# Selecting a crystal by electron affinity from among films that contain sulfur

This workflow searches 10 films that contain sulfur for an electron affinity of 3.673 eV, accepting results within 0.050 eV. Each candidate is calculated in turn with PBEsol in VASP 6.6.1. The candidates and their band gap, as found in earlier calculations, are as follows.

| candidate | crystal structure | film | band gap (eV) |
|---|---|---|---|
| Li2S(110) | antifluorite | 4.0 Å | 3.443 |
| Y3Al3S2O7(11-20) | – | 8 Å, S at the surface | 3.045 |
| Zn5TeSe2S2(010) | Imm2 | 8.0 Å | 1.529 |
| Al2In2S5O(100) | C2 | 13.6 Å | 0.941 |
| TiCdCu2S4(100) | I-42m | 5.4 Å | 1.316 |
| RuS2(110) | Pa-3 | 7.9 Å | 0.154 |
| Ge4Te2SeS(010) | Cm | 8.0 Å | 0.586 |
| NaLiS2(010) | C2/m | 9.2 Å | 1.299 |
| LiAlS2(11-20) | R3m | 7.5 Å | 2.503 |
| WPbS4(001) | I4_1/a | 3.9 Å | 1.078 |

The choice of candidate is guided by earlier results for films that contain sulfur: in these, the band gap and electron affinity mostly move in opposite directions, so a larger band gap points to a smaller electron affinity.

The first candidate is Ge4Te2SeS(010), with a calculated electron affinity of 4.119 eV. Too high. The next choice is WPbS4(001), whose band gap of 1.078 eV is larger, and it yields 4.878 eV. Unexpectedly, WPbS4(001) moves the result away from the target, indicating that more than the band gap is at work. Further candidates are therefore calculated. Since the value is too high, LiAlS2(11-20) is tried next because of its larger band gap of 2.503 eV. Its result is 3.611 eV. The last result is short of the target, so the search moves to Zn5TeSe2S2(010), which has a smaller band gap (1.529 eV). It returns 3.705 eV. The value is close enough to 3.673 eV, so this is the crystal required.